Target: a shear modulus of 62.2 GPa (within 0.5 GPa) for Sc3Al3Ga5BN12 (P31m). The share of Ga replaced by In is varied and each setting is calculated with PBEsol in the unnamed plane-wave code. The answer is limited to the computed settings, which are 40, 60, 80 and 100 %.

First run: 80 %, giving 67.9 GPa. The value lies above the target, and a probe at 100 % follows to find the direction. It returns 62.4 GPa. The result meets the target of 62.2 GPa within the tolerance. The search is complete.